### Which strain along [110] under uniaxial stress gives the wanted density for NbP (I4_1md)

The task is to find the strain along [110] under uniaxial stress at which the density of NbP (I4_1md) reaches 6.575 g/cm³, within 0.005 g/cm³. Calculations with WC in SIESTA answer it. The search is limited to -3, -2, -1 and 0 %. Runs cannot be made at any other setting.

The first run is at 0 %. It gives 6.545 g/cm³.
So far the result is too low. Since stretching a crystal usually lowers its density, the search moves to -1 %. That run gives 6.575 g/cm³.
This lies within the tolerance. The search took two runs.